Candidates come from a set of 9 crystals that contain niobium, and PBEsol calculations in the unnamed plane-wave code give the volume per atom of each in turn until one reaches 15.268 Å³, within 0.200 Å³.

For all candidates, the mean atomic mass is available beforehand, as listed below.

```
candidate,structure,mean atomic mass (u)
NbMnB2,Amm2,42
Hf2Nb4C3,C2/m,85
HfTiNb2Si8,Cm,53
HfNb2C,P6_3/mmc,94
Nb2C,R-3m,66
Ti2NbCr2N5,R3m,36
NbVMo,I4mm,80
ZrNb2MoN4,P-6m2,54
ZrNbV4,Cm,65
```

Earlier results for crystals that contain niobium show that those with a higher mean atomic mass mostly have a larger volume per atom. This guides the choice of the next candidate.

1. The first candidate is Nb2C, with a volume per atom of 13.903 Å³.
2. To bring the result up toward the target, we choose a higher mean atomic mass: NbVMo with 80 u, giving 15.193 Å³.

This meets the target of 15.268 Å³, and the search stops after two runs.